Our target is a minimum direct gap of 0.4 eV, within 0.1 eV, among 10 crystals that contain arsenic. Candidates are calculated one at a time with PBE in PySCF. Before the calculations reported here, each structure was relaxed with PBEsol.

The mean atomic mass of each candidate is already available, as the following table shows.

| candidate | structure | mean atomic mass (u) |
|---|---|---|
| AlAs | wurtzite | 51 |
| GaAlAs2 | P3m1 | 62 |
| Al2GaAs3 | P3m1 | 58 |
| PbAsO3 | Fm-3m | 66 |
| Ga2AsP | P3m1 | 61 |
| Al8As7P | Pmm2 | 48 |
| In4AsP3 | Cm | 78 |
| Al3InAs4 | Cm | 62 |
| Al4AsP3 | Cm | 34 |
| Al8SbAs7 | Pmm2 | 54 |

Among crystals that contain arsenic, a higher mean atomic mass has mostly gone together with a smaller minimum direct gap in earlier results. This trend guides which candidate we try next. For Al2GaAs3, the first candidate, we obtain 1.2 eV. The value lies above the target, so we move to In4AsP3, whose higher mean atomic mass of 78 u should help. It gives 0.3 eV. The result falls within the tolerance, so this is the crystal the search was after.